# Control of the density of ZnGeO3 (R3c) by strain along [11-20] under uniaxial stress

This search seeks the strain along [11-20] under uniaxial stress at which the density of ZnGeO3 (R3c) equals 6.39 g/cm³ within 0.01 g/cm³, computed with PBEsol in VASP. Calculations are available only at -2, -1, 0, +1 and +2 %.

The first run, at 0 %, gives 6.45 g/cm³. With the value too high, the next step follows from physics: stretching a crystal usually lowers its density. Hence +1 %, giving 6.42 g/cm³. Linear estimation puts the target at about +2.0 %. The nearest setting available is +2 %, giving 6.39 g/cm³. This meets the target of 6.39 g/cm³ within tolerance, ending the search after three runs.